Here the goal is a transverse speed of sound of 1.523 km/s, to within 0.040 km/s, and the candidates are 11 crystals that contain gold. Using SevenNet-0 in SevenNet, we calculate them one at a time. Earlier calculations already give the volume per atom of each candidate, as listed below.

\begin{tabular}{lrr}
\hline
candidate & structure & volume per atom (Å³) \\
\hline
ScGaAu2S4 & P-3m1 & 22.5 \\
Au2HgSiTe3S & Cm & 29.2 \\
InAuTeSe & R3m & 31.4 \\
Zr3Au4 & R-3 & 20.0 \\
Li4CuAgAu2O4 & Fmm2 & 13.1 \\
FeCoAuPd & Pmmm & 14.2 \\
TaAuO4 & P2/c & 13.7 \\
Cu3Ag3Au2Sn4 & P2/m & 19.3 \\
La3Au4 & R-3 & 26.1 \\
CaCuAuSn2 & P1 & 23.4 \\
AgAuPt2 & Pmm2 & 16.7 \\
\hline
\end{tabular}

Among crystals that contain gold, a larger volume per atom has mostly gone together with a lower transverse speed of sound in earlier results. That helps decide which candidate to try. The first candidate is Au2HgSiTe3S, with a transverse speed of sound of 0.703 km/s. Since the value falls short, we look for a smaller volume per atom and choose AgAuPt2, with 16.7 Å³. Its result is 1.359 km/s. A straight line through the last two results puts the target at a volume per atom of about 13.6 Å³. Of the crystals left, TaAuO4 comes closest, at 13.7 Å³, and it gives 1.541 km/s. With this result, the search is over: this is the crystal we wanted, found after three runs.